At which strain along [0001] under uniaxial stress does the transverse strain of TiSiC2 (P6_3mc) reach -0.213 %, within 0.040 %? MACE-MPA-0 calculations in MACE 0.3.16 answer this. The entries for this crystal cover -1.6, -0.8, +0.8 and +1.6 % and no other settings.

At +1.6 %, the starting point, the result is -0.386 %.
The last result is too low. As a crystal that is stretched in one direction usually shrinks across it, the next candidate is +0.8 %, whose run gives -0.188 %.
This satisfies the tolerance. No more settings are tried.
By interpolation between runs, -0.213 % corresponds to roughly +0.901 %.